Using PET-MAD-S 1.6 in UPET 0.3.1, we went through 12 crystals that contain lead one candidate at a time, looking for one with a volume per atom of 21.082 Å³, within 0.600 Å³. We start from the mean atomic mass, known in advance for all candidates:

| candidate | mean atomic mass (u) |
|---|---|
| PbC (WC type) | 110 |
| SnPb4TeSeS3 (Imm2) | 125 |
| Pb3Te2Se (P-3m1) | 159 |
| SiPb3 (P3m1) | 162 |
| Sr2Al3Ge3PbH3 (R3) | 57 |
| Li2PbAsP (P4mm) | 65 |
| Ag4PbP10 (R3m) | 63 |
| SiSnPb2P4 (I-4) | 86 |
| Pb2SbBr (P4/mmm) | 154 |
| Si6GePb3 (R3m) | 86 |
| CdPbTeS (P3m1) | 120 |
| GePb2Se3 (P3m1) | 121 |

Earlier work on crystals that contain lead shows that their mean atomic mass and volume per atom mostly rise together: a higher mean atomic mass tends to mean a larger volume per atom. This informs our choice. Calculating Sr2Al3Ge3PbH3 first, we find a volume per atom of 19.667 Å³. Being below the target, this calls for a candidate with a higher mean atomic mass. Li2PbAsP, at 65 u, gives 21.393 Å³. This meets the target of 21.082 Å³ within the tolerance, so the search ends with this crystal.